**Which thickness of a film with (010) faces gives WMoSi4 (Cmmm) the wanted surface energy**

The goal is the thickness of a film with (010) faces at which WMoSi4 (Cmmm) has a surface energy of 2.646 J/m², to within 0.004 J/m². Runs use PBEsol in Quantum ESPRESSO. Settings available for runs: 3.9, 7.8, 11.7 and 15.6 Å. Intermediate values are not covered.

We start at 15.6 Å and obtain 2.732 J/m². 7.8 Å is tried next and gives 2.668 J/m². It was the only direction left, because the first run used an extreme setting and its value was too high. Not far enough yet. Going further, to 3.9 Å, gives 2.643 J/m². This matches the target of 2.646 J/m² within tolerance. The search stops after three runs.